**Required thickness of a hydrogen-capped film with (111) faces for a target electron affinity in Si (diamond)**

We need the thickness of a hydrogen-capped film with (111) faces that brings the electron affinity of Si (diamond) to 3.60 eV, within 0.02 eV. Runs are made with HSEsol in VASP. The crystal structures were relaxed beforehand with PBE. The calculations cover 6.3, 9.5, 12.6 and 15.8 Å. No other settings are available.

First run, at 6.3 Å: 3.30 eV.

Run one was made at an extreme setting and came out too low. That leaves settings on one side only. 9.5 Å is next, with a result of 3.51 eV.

The change helped but fell short. A run further out, at 12.6 Å, gives 3.60 eV.

This falls within the tolerance, and the search is done.